# Finding the share of Ge replaced by Si at which AlMoGe (P3_212) reaches a chosen mean nearest-neighbour distance

For AlMoGe (P3_212), we look for the share of Ge replaced by Si at which the mean nearest-neighbour distance comes to 2.591 Å, allowing a deviation of 0.002 Å. Each run uses r2SCAN in VASP. Calculations are available only at the following settings: 0, 33.3, 66.7 and 100 %.

To start, we try 66.7 %, which gives 2.580 Å. So far the value is below the target. A second point at 0 % gives 2.618 Å. Next, a straight line through the two latest points suggests about 47 %. The nearest available choice, 33.3 %, yields 2.591 Å. Here the result meets the target within the tolerance, and the search is complete after three runs.